The maximum zone-centre vibration frequency of HgS (zinc blende) should come to 282.86 cm⁻¹, within 0.60 cm⁻¹. I searched for the share of Hg replaced by Cd that does this, using PBEsol in VASP. The calculations can only be done at 0, 25, 50, 75 and 100 %, so those are the values to pick from.

First I tried 25 %. The result was 278.21 cm⁻¹.

The value was too low. With one point I didn't know the direction, so I tried 50 %. That gave 282.50 cm⁻¹.

This lies within the tolerance of the target. The search took two runs.